Longitudinal speed of sound of crystals that contain oxygen: search for a target value

Calculations with SevenNet-0 in SevenNet were made, one candidate at a time, to find which of 12 crystals that contain oxygen had a longitudinal speed of sound of 7.736 km/s within 0.100 km/s. Known values of the mean atomic mass for the candidates were as follows:

| candidate | structure | mean atomic mass (u) |
|---|---|---|
| MgSiO3 | Ibam | 20.1 |
| Na5Li3HfO6 | R3 | 27.4 |
| Ba3Ti2SnO9 | P-3m1 | 51.4 |
| LaScO3 | cubic perovskite | 46.4 |
| Zn2Al3InO8 | Cm | 32.5 |
| La2AlBiO6 | R-3 | 61.0 |
| LuYV2O8 | I-4 | 41.1 |
| Ca3Ru2O7 | I4/mmm | 36.2 |
| In4SiO8 | C2/m | 47.3 |
| Mg2Al3InO8 | Cm | 26.6 |
| Hf2TiO6 | Immm | 55.6 |
| Y3ScZrHfO10 | Cm | 46.3 |

Among crystals that contain oxygen, earlier results had shown that the longitudinal speed of sound was mostly lower where the mean atomic mass was higher. The candidates were picked with this in mind. For Ca3Ru2O7, the first candidate, the longitudinal speed of sound came out as 6.542 km/s. Since the value fell short of the target, MgSiO3, with its lower mean atomic mass of 20.1 u, was taken next, giving 8.309 km/s. Drawing a straight line through the last two results gave a mean atomic mass of about 25.3 u. Mg2Al3InO8, at 26.6 u, was closest among those left and gave 7.764 km/s. This was the crystal that was sought, and the search stopped after three runs.